This entry seeks a crystal with a lattice parameter a of 8.4391 Å, within 0.0300 Å, among 15 crystals of space group Fm-3m that contain oxygen. Each candidate is calculated in turn with PBE, using SIESTA 5.4.2.

Each candidate's mean atomic mass, known beforehand, is given in the table below.

```
candidate,mean atomic mass (u)
Sr2HfSnO6,56.8
Ba2CaMoO6,50.7
La2ScGaO6,48.8
Ba2ZrRuO6,56.3
BaSrHf2O6,67.8
Sr2MgWO6,47.9
Ba2LaNbO6,60.2
Ba2TiPbO6,62.6
Ca2HfGeO6,42.7
Ba2YNbO6,55.2
Mg2ZrSnO6,35.5
Sr2ZrSnO6,48.1
La2ScBiO6,62.8
La2ScTiO6,46.7
NaLiTa2O6,48.8
```

Among crystals of space group Fm-3m that contain oxygen, a higher mean atomic mass has mostly gone with a larger lattice parameter a in earlier results, and the choice is guided by this.

Starting with Mg2ZrSnO6, one obtains 8.1671 Å. With the result below the target, Ca2HfGeO6 follows, having a mean atomic mass of 42.7 u, which is higher. Its result is 7.8945 Å. Against expectation, the result for Ca2HfGeO6 is further off, and the mean atomic mass alone cannot be relied upon. With the result below the target, Ba2LaNbO6 follows, having a mean atomic mass of 60.2 u, which is higher. Its result is 8.7518 Å. A straight line through the last two results puts the target at a mean atomic mass of about 53.8 u. Of the candidates left, Ba2YNbO6 comes nearest (55.2 u), and it gives 8.5191 Å. With the result above the target, Ba2CaMoO6 follows, having a mean atomic mass of 50.7 u, which is lower. Its result is 8.4553 Å. That result is within the tolerance, and this crystal is therefore the one sought.